Runs at different values of the biaxial strain in the (0001) plane were performed with PBEsol in VASP in order to bring the volume per atom of Sb (R-3m) to 29.715 Å³, within 0.020 Å³. The settings accessible to the calculations are restricted to -1.5, -1, -0.5 and 0 %.

The initial run is performed at 0 % and gives 29.863 Å³.

Because stretching a crystal usually gives it more volume, and the current value is too high, the search was moved to -0.5 %. There, 29.719 Å³ was obtained.

The result therefore agrees with the target of 29.715 Å³ within the tolerance, so no further runs were made. In total, two runs were required.